## Finding the strain along [110] under uniaxial stress that gives TaMoC2 (P4/mmm) a target uniaxial stress

For TaMoC2 (P4/mmm), we search for the strain along [110] under uniaxial stress that gives a uniaxial stress of −7.02 GPa within 1.00 GPa, using AM05 in SIESTA 5.4.2. A run is possible at -2, -1, +1 and +2 %, and at no setting in between or beyond.

We start at +2 % and obtain 13.08 GPa.

So far the result is too high. Because more stretching needs more tensile stress, the next run uses −1 % and obtains −7.52 GPa.

This value falls within the tolerance of the target, so the search ends here after two runs.